Matching a wanted band gap within crystals of three elements

This section describes a search over 14 crystals of three elements. The target is a band gap of 5.774 eV, with a tolerance of 0.200 eV, and each band gap is computed with GLLB-SC in GPAW 26.7.0, one candidate at a time. The crystal structures had been relaxed with r2SCAN before these calculations. The table below lists the mean atomic mass of each candidate, which is already known.

\begin{tabular}{lrr}
\hline
candidate & structure & mean atomic mass (u) \\
\hline
InAlN2 & Pca2\_1 & 42.5 \\
ZrHf3O8 & Amm2 & 62.9 \\
Ca2MgS3 & P-3m1 & 33.4 \\
MgCdTe2 & P3m1 & 98.0 \\
Ta3NbO10 & Cm & 56.8 \\
CaTiO3 & I4/mcm & 27.2 \\
Hg2IF & I4mm & 136.8 \\
Ga3InP4 & I-42m & 56.0 \\
Ga2HgTe4 & I-4 & 121.5 \\
Si3Sn3N8 & P-6 & 39.5 \\
Si2GeN4 & P2\_1/m & 26.4 \\
ZnCu2O4 & I4\_1/a & 36.6 \\
Ga2HgS4 & I-42m & 66.9 \\
Pb4Te3Se & Pm-3m & 161.3 \\
\hline
\end{tabular}

In crystals of three elements, as earlier results show, the band gap mostly decreases as the mean atomic mass becomes higher. This served as our guide in the search.

Our first candidate, Ca2MgS3, gives a band gap of 4.807 eV. The last result falls short, so we go to Si2GeN4, where the mean atomic mass is lower (26.4 u). The calculation gives 5.788 eV. Since this crystal meets the target, we stop here.